**Finding the thickness of a film with (10-10) faces that gives Al (hcp) a chosen mean nearest-neighbour distance**

In this search, the setting that changes is the thickness of a film with (10-10) faces, and the goal is a mean nearest-neighbour distance of 2.8069 Å for Al (hcp), within 0.0009 Å. All runs use CHGNet 0.3.0 in the chgnet package. It helps to keep in mind that the calculations cover just 4.9, 9.8, 14.8 and 19.7 Å, and nothing beyond these settings.

The search opens at 4.9 Å, with a result of 2.7867 Å. The first run already used a setting at one end of the available range, and its result came out too low. That leaves only settings on one side to try, so the next run uses 9.8 Å. It gives 2.8068 Å. With this, the target of 2.8069 Å is met within the tolerance, and no further runs are needed.